### Matching a set transverse speed of sound within crystals of four elements

The task is to find, among 16 crystals of four elements, the one with a transverse speed of sound of 3.4 km/s within 0.1 km/s. Calculations with LDA in CP2K treat the candidates one by one.

Each candidate already has a calculated volume per atom from earlier work, listed here:

| candidate | volume per atom (Å³) |
|---|---|
| GaBSbP (P3m1) | 18.6 |
| ScSbTe2Se (R3m) | 27.4 |
| Ga3InAsN3 (Cm) | 14.6 |
| Zn2CdSeS2 (I-4m2) | 21.5 |
| Zn3Hg2SeS4 (Imm2) | 21.5 |
| Cd4TeSeS2 (Pm) | 27.2 |
| ZnCd2HgSe4 (Cm) | 26.1 |
| GaIn2AsP2 (I-4m2) | 23.9 |
| ZrTiCo2Bi2 (P-4m2) | 18.1 |
| Y2VAsO8 (I-4m2) | 12.7 |
| Cd2Sn2AsP3 (C2) | 25.0 |
| AlGa2SbP2 (P3m1) | 22.4 |
| MgZn2Cd3Te6 (P31m) | 31.3 |
| SnPb2TeS2 (C2/c) | 26.5 |
| Cd4Te2SeS (Pm) | 29.6 |
| ZnGa2SiAs4 (I-42m) | 21.5 |

Among crystals of four elements, a larger volume per atom mostly goes with a lower transverse speed of sound, according to earlier results. The search uses this to choose candidates. A calculation for ZnCd2HgSe4, the first candidate, gives a transverse speed of sound of 1.7 km/s. The value is too low, so Y2VAsO8, with a smaller volume per atom of 12.7 Å³, comes next and gives 3.4 km/s. The crystal therefore fits the target, which ends the search.